We want the biaxial strain in the (001) plane at which Ta2NbWO8 (C2/m) has a strain normal to the plane of 1.435 %, to within 0.300 %. The runs below use PBE in Quantum ESPRESSO 7.5. Keep in mind that the calculations are available at -2.4, -1.2, +1.2 and +2.4 % and at no other settings.

A first calculation at +2.4 % returns −2.982 %.
The current value is too low, and a crystal that is stretched in a plane usually gets thinner across it. This points to −1.2 % as the next setting. The run gives 1.419 %.
This is acceptably close to the target of 1.435 %, so the search is complete.